The study seeks the biaxial strain in the (10-10) plane at which Si3N4 (P6_3/m) has a minimum direct gap of 6.177 eV, within 0.020 eV. We run HSE06@PBE in GPAW 26.7.0 to find it. Before these calculations, we relax the crystal structures with PBEsol. Runs are available at -2.25, -1.5, -0.75 and 0 % and at no other setting.

We start at 0 % and obtain 6.034 eV. The opening run at the edge of the range returns a value below the target. That leaves settings on one side only, and -0.75 % comes next, with a result of 6.138 eV.

The last step goes the right way but not far enough, so we continue to -2.25 %. It gives 6.341 eV. With the target between the values at -2.25 % and -0.75 %, we try -1.5 %, between the two, and get 6.242 eV. The search ends without a suitable setting. The target of 6.177 eV lies between the results for -1.5 % and -0.75 %, which are neighbours, but neither falls within the tolerance. The closest is -0.75 %, with 6.138 eV, and a straight line between the two results reaches the target at about -1.03 %.

We collect all runs in the following table, in the order in which they are made.

```json
[
  {"strain (%)": 0, "minimum direct gap (eV)": 6.034},
  {"strain (%)": -0.75, "minimum direct gap (eV)": 6.138},
  {"strain (%)": -2.25, "minimum direct gap (eV)": 6.341},
  {"strain (%)": -1.5, "minimum direct gap (eV)": 6.242}
]
```